Matching a target density within a set of crystals of three elements

Here the search is over 13 crystals of three elements for a density of 4.847 g/cm³, allowing 0.100 g/cm³. The calculations are done one at a time with SevenNet-l3i5 in SevenNet. For each candidate, the known mean atomic mass is given in the following table.

```
candidate,mean atomic mass (u)
Cr5Te5S3 (Cm),76
Si3Ge3Sn2 (Pm),67
Hg3SeS2 (P3m1),124
Mg6ZnO7 (C2/m),23
AlGa3O6 (R3),33
Zn2CdS3 (Cmc2_1),57
SnPb3S4 (Pm-3m),109
MnCrAs2 (Pmc2_1),64
MoSnO5 (Amm2),42
Li2PdSb (F-43m),61
Al3SbAs2 (I-4m2),59
NaTi2O4 (Imm2),26
In4SbP3 (Amm2),84
```

Earlier results show that, for crystals of three elements, those with a higher mean atomic mass mostly have a higher density. The choice of candidates follows this.

Starting with Zn2CdS3, the calculated density is 4.256 g/cm³. That falls short, so the next candidate is Si3Ge3Sn2, with a higher mean atomic mass of 67 u. Its result is 4.450 g/cm³. From a straight line through the two most recent results, the target should sit at a mean atomic mass of about 87 u. The best match left is In4SbP3 at 84 u, giving 4.835 g/cm³. So In4SbP3 is the answer, with 4.835 g/cm³. In total this needed three runs.